Which of these 13 crystals that contain arsenic comes to a mean nearest-neighbour distance of 2.53 Å within 0.04 Å? Candidates are taken one at a time, with r2SCAN calculations in VASP. Known values of mean atomic mass for all candidates:

| candidate | structure | mean atomic mass (u) |
|---|---|---|
| In4B2As3P3 | Cm | 67 |
| Na6AsPO8 | P23 | 23 |
| Al5InAs5P | Cm | 55 |
| BiSb6As | R3m | 127 |
| Al8Sb6AsP | Amm2 | 66 |
| Al4Ga2AsN5 | Cm | 33 |
| GeAs2Te2S2 | Cm | 77 |
| In4Sb3As | P-4m2 | 112 |
| Cu3AsS4 | Pmn2_1 | 49 |
| Zn3AlAs2P | P-6m2 | 58 |
| Ag3As | Pmm2 | 100 |
| Co2As2O7 | C2/m | 35 |
| Ga2In2As3P | R3m | 78 |

As a guide: in earlier results for crystals that contain arsenic, a higher mean atomic mass usually came with a larger mean nearest-neighbour distance. We begin with GeAs2Te2S2. Its mean nearest-neighbour distance is calculated as 2.41 Å. As the result is below the target, the next candidate should have a higher mean atomic mass. Ag3As, at 100 u, comes out at 2.87 Å. Linear estimate from the last two results: a mean atomic mass of about 83 u. The closest remaining candidate is Ga2In2As3P, at 78 u, which gives 2.49 Å. This is within tolerance, so the answer is Ga2In2As3P, with 2.49 Å against a target of 2.53 Å. In all, three runs were needed.